A mean nearest-neighbour distance of 2.115 Å, within 0.001 Å, is targeted for ZrTiGe2O6 (P4/mmm) by varying the pressure. All runs were made in GPAW 26.7.0 with PBE. The available settings are limited to 0, 2, 4, 6 and 8 GPa.

At 2 GPa, a value of 2.108 Å is obtained. The value so far is too low. Since pressure usually brings the atoms closer together, the next run uses 0 GPa, which gives 2.115 Å. The result is close enough to the target of 2.115 Å, and two runs were needed in total.